# Picking one of the crystals of space group Cmcm by its formation energy

The target was a formation energy of -1.9962 eV/atom, within 0.0700 eV/atom, and the candidates were 13 crystals of space group Cmcm. I calculated them one at a time with PBEsol in Quantum ESPRESSO. The table below lists the volume per atom of each candidate, taken from earlier calculations.

| candidate | volume per atom (Å³) |
|---|---|
| VInO4 | 13.50 |
| Ca2AuP | 25.48 |
| YGa | 23.07 |
| LiVFeO4 | 10.51 |
| NaH2IO2 | 14.26 |
| AgBiSCl2 | 23.27 |
| AgBiTeCl2 | 27.75 |
| Zr2HfN3 | 11.65 |
| Ta3Mo | 16.96 |
| SrZnSO | 17.10 |
| SrSi | 26.71 |
| Li2TeO4 | 11.85 |
| Ag2SiO3 | 14.21 |

I relied on a trend seen in earlier results for crystals of space group Cmcm: a larger volume per atom mostly came with a higher formation energy.

I started with AgBiTeCl2, which gave -0.5238 eV/atom.

Too high, so I moved to a smaller volume per atom and tried NaH2IO2, whose volume per atom is 14.26 Å³. The result was -0.2210 eV/atom.

The step to NaH2IO2 led away from the target, against expectation, so the volume per atom did not tell the whole story. The search continued. Since the value was too high, I went for LiVFeO4, with a smaller volume per atom of 10.51 Å³. It came out at -2.0220 eV/atom.

That was within the tolerance of the target, so this crystal was the one I was looking for.